### Adjusting strain along [111] under uniaxial stress to reach a chosen transverse strain in Si3SnC4 (P-43m)

Task: set the strain along [111] under uniaxial stress so that the transverse strain of Si3SnC4 (P-43m) is -0.065 %, within 0.010 %. Method: PBEsol. Program: VASP. Only the settings -1, -0.5, +0.5 and +1 % can be computed.

At +1 %, the first run gives -0.130 %.
The value is too low. We know that a crystal that is stretched in one direction usually shrinks across it. So we move to -0.5 %. The result is 0.068 %.
From the last two runs, a straight line puts the target at about +0.51 %. At +0.5 %, the closest setting, the run gives -0.066 %.
This matches -0.065 % within the tolerance. The search stops after three runs.